I looked for the strain along [110] under uniaxial stress at which the volume per atom of ZnSe (zinc blende) reaches 22.545 Å³, within 0.010 Å³, by calculating it with PBEsol in the unnamed plane-wave code. Only 0, +0.75, +1.5 and +2.25 % can be used as settings.

At 0 %, the first calculation yields 22.348 Å³.

I found the value to be too low. As stretching a crystal usually gives it more volume, the next setting to try was +1.5 %, and it gave 22.479 Å³.

Drawing a straight line through the two most recent results puts the target at roughly +2.26 %. The nearest setting I can use is +2.25 %. It gives 22.542 Å³.

That is close enough to the target of 22.545 Å³, and no further runs were needed.